Share of Ta replaced by V as a control parameter for the lattice parameter c of Ta2O5 (C2/c)

Calculations at the PET-OMat-S+D3(BJ) level with UPET were used to find the share of Ta replaced by V for which the lattice parameter c of Ta2O5 (C2/c) equals 5.49 Å to within 0.01 Å. The available settings are restricted to 0, 25, 50, 75 and 100 %.

A value of 5.42 Å resulted from the initial run at 50 %.

A second run at 0 % was made to determine the direction, since the first value was too low. It yielded 5.55 Å.

A linear estimate based on the last two results places the target near 23 %. The closest available setting is 25 %, at which 5.49 Å was obtained.

Agreement within the tolerance was thereby reached after three runs, and the search was ended.

The table below gives all of the preceding runs, arranged in the order of their execution.

\begin{tabular}{lr}
\hline
share replaced (\%) & c (Å) \\
\hline
50 & 5.42 \\
0 & 5.55 \\
25 & 5.49 \\
\hline
\end{tabular}